The question was at which thickness of a film with (11-20) faces the band gap of GeTe (R3m) comes to 0.519 eV, within 0.004 eV. I answered it by calculations with PBEsol in GPAW. As it stands, we can compute results at 6.2, 8.3, 10.4 and 12.5 Å and at no other settings.

I began at 6.2 Å, which gave 0.396 eV. 8.3 Å was tried next, because the first run, made at the end of the range of settings, gave a value that was too low and left candidates on one side only. It gave 0.511 eV. Since the last step helped but did not go far enough, I continued to 10.4 Å, which gave 0.520 eV. With this result the target is met within the tolerance, after three runs.